Which of 13 crystals that contain tin has a band gap of 0.56 eV, within 0.10 eV? The band gap is calculated for one candidate at a time with revPBE in VASP.

The table below gives the mean nearest-neighbour distance of each candidate, taken from earlier calculations.

| candidate | structure | mean nearest-neighbour distance (Å) |
|---|---|---|
| Ti3Sn | Cu3Au type | 2.9644 |
| SiGeSn2O8 | P1 | 1.8008 |
| Ge2Sn3Pb | P3m1 | 2.7889 |
| VSnPbC | Pmm2 | 2.2662 |
| Zn5SnS6 | P3m1 | 2.4079 |
| SnC | P6_3mc | 2.2115 |
| SnSiO4 | C2 | 1.7742 |
| Sr2HfSnO6 | Fm-3m | 2.2449 |
| Cu2HgSnS4 | I-4 | 2.3983 |
| GeSnO4 | C2 | 1.8558 |
| Zr2SnC | P6_3/mmc | 2.5260 |
| SnPbBiSb | R3m | 3.1904 |
| Si3SnC4 | Amm2 | 1.9321 |

In crystals that contain tin, mean nearest-neighbour distance and band gap mostly move in opposite directions, according to earlier results. So a larger mean nearest-neighbour distance points to a smaller band gap. This guides the choice.

The first calculation, for Sr2HfSnO6, gives 3.65 eV. Since this exceeds the target, the search moves to a larger mean nearest-neighbour distance. SnPbBiSb has 3.1904 Å and gives 0.00 eV. The linear estimate from the last two results is a mean nearest-neighbour distance of about 3.0453 Å. Among the remaining candidates, Ti3Sn is nearest, with 2.9644 Å. The result is 0.00 eV. The result is below the target, so a crystal with a smaller mean nearest-neighbour distance comes next. This is Ge2Sn3Pb, with 2.7889 Å. Its result is 0.00 eV. The result lies below the target. Next is Zn5SnS6, with a smaller mean nearest-neighbour distance of 2.4079 Å. It gives 0.59 eV. This crystal matches the target. The search ends after five runs.